Calculations with PBE, performed in the unnamed code, were used to establish at which strain along [100] under uniaxial stress the mean nearest-neighbour distance of NiGe (Pnma) came to 2.3503 Å within a tolerance of 0.0005 Å. No settings other than -1.6, -0.8, 0, +0.8 and +1.6 % could be used for the runs.

The initial setting was 0 %, for which 2.3531 Å was obtained. The current value was too high, and because stretching a crystal usually moves its atoms apart, the search turned to the side this implied. At -0.8 % the result was 2.3506 Å. The value was within the tolerance, so the search concluded after two runs.